**Finding a crystal with a target minimum optical phonon frequency among crystals that contain phosphorus**

Among 11 crystals that contain phosphorus, which has a minimum optical phonon frequency of 102 cm⁻¹, within 7 cm⁻¹? To find out, we calculated the minimum optical phonon frequency of one candidate at a time with LDA in VASP 6.6.1.

The table below gives the bulk modulus for each candidate, as obtained in earlier calculations.

| candidate | bulk modulus (GPa) |
|---|---|
| NbP (I4_1md) | 209.11 |
| In3SbP2 (P3m1) | 59.67 |
| In3SbAsP (Imm2) | 57.72 |
| AlP (wurtzite) | 89.61 |
| In4Sb2AsP (I-4) | 54.67 |
| Ca2PI (R-3m) | 41.11 |
| CsBa2PBr2 (P-6m2) | 28.04 |
| Ga3SbAsP (Imm2) | 71.18 |
| B2PN (R3m) | 231.35 |
| Os2P2NCl (Pc) | 216.92 |
| BP (wurtzite) | 175.20 |

Among crystals that contain phosphorus, a higher bulk modulus mostly goes with a higher minimum optical phonon frequency, according to earlier results. This guides which candidate to try next.

1. For the first candidate, In4Sb2AsP, the calculation yields a minimum optical phonon frequency of 45 cm⁻¹.
2. Since the result is too low, we moved to a higher bulk modulus and calculated Ga3SbAsP (71.18 GPa), obtaining 59 cm⁻¹.
3. Too low a value calls for a higher bulk modulus. The next candidate is AlP, at 89.61 GPa, and it gives 100 cm⁻¹.

This crystal is the one we were looking for, and the search ends here.